This entry tracks the search for the pressure that brings the minimum direct gap of GaCuCl4 (Cmmm) to 0.644 eV, within 0.020 eV, using MS2 calculations in VASP 6.6.1. Before these calculations, all structures had been relaxed with PBEsol. Keep in mind that results exist only at 0, 2, 4, 6 and 8 GPa.

A first calculation at 0 GPa comes out at 0.362 eV. At the end of the range, the first run gave a value that is too low. That leaves settings on one side only. Next is 2 GPa, which gives 0.451 eV.

A linear estimate from the last two runs points to about 6.3 GPa. We use 6 GPa, the closest setting available, and get 0.640 eV. That result is within the tolerance, which ends the search.

Below is every run from this entry, sorted by when it was made.

| pressure (GPa) | minimum direct gap (eV) |
|---|---|
| 0 | 0.362 |
| 2 | 0.451 |
| 6 | 0.640 |